This memo describes a search among 11 crystals that contain vanadium for a crystal whose formation energy is -0.516 eV/atom, within 0.040 eV/atom. Each candidate is calculated in turn with PET-OMAD-S in UPET. The table below lists the mean atomic mass of each candidate, which is already known.

| candidate | mean atomic mass (u) |
|---|---|
| V2W2BC3 (Cm) | 65 |
| TaNb2V2N5 (R3m) | 54 |
| Ti8VAlC3N3 (P3m1) | 34 |
| V3Al2WC2 (P3m1) | 52 |
| V2W2B3C (Cm) | 64 |
| ZrV3C4 (Pm-3m) | 37 |
| ZrVWC2 (R3m) | 70 |
| VZn2Au (P4/mmm) | 95 |
| TiVB2 (Amm2) | 30 |
| ZrTaV4 (I2_12_12_1) | 79 |
| ZrTaV2Ge2 (P4mm) | 87 |

In earlier results for crystals that contain vanadium, the mean atomic mass and the formation energy mostly rise together, so that a higher mean atomic mass tends to mean a higher formation energy. The candidates are picked with this in mind.

The search begins with V2W2BC3. Its formation energy is -0.044 eV/atom. That is too high. A candidate with a lower mean atomic mass is needed, so ZrV3C4 (37 u) comes next and gives -0.476 eV/atom. That value is close enough to -0.516 eV/atom, so this crystal is the one sought, found after two runs.